# Adjusting the density of SiSe2 (P3_121) by varying the biaxial strain in the (0001) plane

The question is at which biaxial strain in the (0001) plane the density of SiSe2 (P3_121) reaches 4.25 g/cm³, within 0.01 g/cm³. Calculations with PBEsol in GPAW provide the answer. Only the settings -1, -0.5, 0, +0.5 and +1 % can be examined, as the runs are restricted to these values.

The first calculation, at 0 %, gives 4.18 g/cm³. It is known that stretching a crystal usually lowers its density. As the result so far was too low, the search continued with -1 %, yielding 4.25 g/cm³. This is close enough to the target of 4.25 g/cm³, and the search ended after two runs.